I look for a density of states near the Fermi level of 0.911 states/eV per atom, within 0.030 states/eV per atom, among 11 crystals that contain ruthenium. Each candidate is calculated separately with r2SCAN in VASP. I relaxed all crystal structures with PBE before these calculations. Known mean atomic mass for all candidates:

| candidate | structure | mean atomic mass (u) |
|---|---|---|
| NiAg2Ru | R3m | 93.88 |
| IrRuSi4 | P4/mmm | 67.61 |
| Al3CoNiRu | P4mm | 49.94 |
| AlRu2W | P4/mmm | 103.24 |
| RuPbO3 | cubic perovskite | 71.25 |
| BaSrTiRuO6 | F-43m | 46.99 |
| RhRu2 | C2/c | 101.68 |
| SrRuO3 | Imma | 47.34 |
| RuMo | R-3m | 98.51 |
| Ba2NbRuO6 | P4/mmm | 56.46 |
| Co2RuSi6 | P-3m1 | 43.05 |

My choice follows earlier results for crystals that contain ruthenium, in which the density of states near the Fermi level is mostly higher where the mean atomic mass is higher. I start with BaSrTiRuO6. Its density of states near the Fermi level comes out at 0.216 states/eV per atom. That is below the target. Next is RhRu2, with a higher mean atomic mass of 101.68 u. Result: 0.893 states/eV per atom. That is the crystal sought. I needed two runs to find it.